For TiB2 (P6/mmm), the pressure is varied until the elastic constant C13 comes to 104.2 GPa, within 0.7 GPa. The calculations use PET-OMAD-S in UPET 0.3.1. The choice of setting is restricted to 0, 2.5, 5 and 7.5 GPa.

Starting at 0 GPa gives 90.3 GPa. Because the first run sat at the edge of the range and its value was too low, the search can only move in one direction. 2.5 GPa is next and yields 96.2 GPa. From the last two runs, a linear estimate gives roughly 5.9 GPa. The closest setting that can be used is 5 GPa. It yields 100.3 GPa. A linear estimate from the last two runs puts the target near 7.4 GPa. The next run is at 7.5 GPa, the closest setting available, and gives 104.2 GPa. 7.5 GPa is the answer, with a result of 104.2 GPa.